Selecting from crystals of space group Cc by mean nearest-neighbour distance

To find a crystal among 9 crystals of space group Cc with a mean nearest-neighbour distance of 1.99 Å, within 0.03 Å, the candidates were calculated one by one with SevenNet-l3i5, using SevenNet. The mean atomic mass of each candidate was already known and is listed in the following table.

| candidate | mean atomic mass (u) |
|---|---|
| Al2GaInSb2As2 | 79.0 |
| AgHgAsS3 | 79.9 |
| In3Sb2As | 110.5 |
| GaAl3As4 | 56.3 |
| Al3GaSb4 | 79.7 |
| MgZn2O3 | 33.8 |
| GaCuSeS | 61.1 |
| NbBiO5 | 54.6 |
| SiO2 | 20.0 |

The choice was guided by earlier results for crystals of space group Cc, in which a higher mean atomic mass mostly went with a larger mean nearest-neighbour distance. First, AgHgAsS3 was calculated, with a result of 2.37 Å. The result was too high. A candidate with a lower mean atomic mass was therefore chosen, NbBiO5 at 54.6 u, and it gave 1.98 Å. It was thus the crystal the search had aimed at, and no further candidates were examined.